We're looking among 9 crystals of two elements for one with a minimum direct gap of 1.12 eV, to within 0.20 eV. We work through them one by one, using HSE06 in VASP. For the structures, we started from ones relaxed with PBEsol.

We already have the mean atomic mass for every candidate, listed below.

```
candidate           mean atomic mass (u)
In2O3 (C2/m)                       55.53
PtO2 (Pnnm)                        75.69
PbBr2 (Pnma)                      122.34
TiGe (zinc blende)                 60.25
In2Se3 (Imm2)                      93.31
Al2O3 (Cmc2_1)                     20.39
La2O3 (P-4m2)                      65.16
BAs (zinc blende)                  42.87
KF (rock salt)                     29.05
```

So to pick the next candidate, we lean on what earlier results show for crystals of two elements: those with a higher mean atomic mass mostly have a smaller minimum direct gap. Our first calculation is for La2O3, and it gives 3.60 eV. The value being too high, the search turns to In2Se3, which has a higher mean atomic mass (93.31 u). Its calculated value is 1.18 eV. So this is the crystal we were looking for.